Searching crystals of four elements for a target minimum direct gap

The aim is to find, among 10 crystals of four elements, a crystal with a minimum direct gap of 0.965 eV, accepted within 0.030 eV. Each candidate is calculated separately with optB88-vdW, using VASP 6.6.1. The calculations start from structures that were relaxed earlier with rVV10.

The mean atomic mass of each candidate is already known and is listed below.

| candidate | structure | mean atomic mass (u) |
|---|---|---|
| MgHfGe2O5 | P3m1 | 48 |
| SiPbTeC | R3m | 94 |
| YPbPI2 | P-6m2 | 116 |
| PtSn2Se3S3 | Cm | 85 |
| SnBiSbTe4 | R3m | 137 |
| GeSb2Te3Se | R3m | 111 |
| WMo3Te6Se2 | P3m1 | 116 |
| Ge3SnSe2S2 | Pm | 70 |
| WMo3Te3Se5 | P3m1 | 104 |
| W3MoSe2S6 | P3m1 | 83 |

Among crystals of four elements, a higher mean atomic mass has mostly gone with a smaller minimum direct gap in earlier results. This trend guides the choice of candidates. The first candidate is GeSb2Te3Se, with a calculated minimum direct gap of 0.209 eV. To bring the value up, the next candidate should have a lower mean atomic mass. The choice is MgHfGe2O5, at 48 u, which gives 1.032 eV. Because the value is too high, the search turns to Ge3SnSe2S2, which has a higher mean atomic mass (70 u). The calculation gives 1.200 eV. The calculation for Ge3SnSe2S2 did not follow the rule of thumb and moved away from the target. This means the mean atomic mass does not account for everything, and further candidates are tried. To bring the value down, the next candidate should have a higher mean atomic mass. The choice is PtSn2Se3S3, at 85 u, which gives 0.956 eV. This crystal is the one that was looked for, so the search ends here.